To settle which pressure yields an electronic permittivity of 5.80 for Al2CdS4 (I-4), within 0.03, a series of PBEsol calculations was run in Quantum ESPRESSO. Runs are available at 0, 2, 4 and 6 GPa and at no other settings.

Starting at 0 GPa, the calculation returns 5.30. Since the opening run was already at an extreme setting and fell short, the search could only move in one direction from there. It turned next to 2 GPa, which yields 5.47.

A linear estimate from the last two runs points to roughly 5.9 GPa, so the next run uses the nearest available setting, 6 GPa, and yields 5.80. This is within the tolerance of the target value, so no further runs are needed.